Runs at different values of the biaxial strain in the (001) plane were performed with PBEsol in VASP in order to bring the minimum direct gap of B2SbAs (P-4m2) to 0.56 eV, within 0.02 eV. The set of settings for which runs are possible is limited to 0, +1.2, +2.4 and +3.6 %.

The first calculation, at +3.6 %, gives 0.39 eV.

A value that was too low was obtained at the extreme setting used first, so that only one side of the range was left to be searched. The calculation with +1.2 % gave 0.76 eV.

A linear estimate from the last two runs places the target at about +2.5 %. The calculation is therefore performed at +2.4 %, the closest available setting, and yields 0.56 eV.

This result meets the target within the tolerance. The search was accordingly concluded, three runs having been made in all.